We seek the biaxial strain in the (0001) plane at which Al4GaAs4P (R3m) has a minimum direct gap of 1.054 eV, within 0.020 eV. The calculations use BLYP in SIESTA. Before these calculations, the structures had been relaxed with PBE. We can run the calculation at -2, -1, 0, +1 and +2 %, and at no other setting.

A run at 0 % comes first. It returns 1.339 eV. The value is too high. With one run, the direction is unclear. We add a run at +2 %, with result 1.048 eV. This is close enough. The search is complete after two runs.